# Finding a target elastic constant C11 among crystals that contain bismuth

The aim is to find, among 11 crystals that contain bismuth, one with an elastic constant C11 of 122.1 GPa, within 9.0 GPa. Candidates are calculated one by one with LDA in VASP. Earlier calculations give the mean nearest-neighbour distance of each candidate:

```
candidate                  mean nearest-neighbour distance (Å)
Cs2NaBiF6 (Fm-3m)                                         2.41
ScAlBi2O6 (R3)                                            2.00
Ba2AgAuBi2 (P-6m2)                                        3.06
LaBi3Se4 (Pm-3m)                                          3.03
TiBiO3 (cubic perovskite)                                 2.11
HfRhBi (half-Heusler)                                     2.73
LaScAlBiO6 (R3)                                           2.01
GaBi (zinc blende)                                        2.71
Bi2SeO2 (I4/mmm)                                          2.49
InBi3N4 (Pm-3m)                                           2.48
NaBiF4 (R-3m)                                             2.31
```

Trend from earlier results, limited to crystals that contain bismuth: larger mean nearest-neighbour distance, mostly lower elastic constant C11. Candidates are picked accordingly.

The first candidate is Ba2AgAuBi2, with a calculated elastic constant C11 of 108.6 GPa. Too low. The next choice is LaBi3Se4, whose mean nearest-neighbour distance is smaller at 3.03 Å. It yields 116.3 GPa. This meets the target: LaBi3Se4, with 116.3 GPa.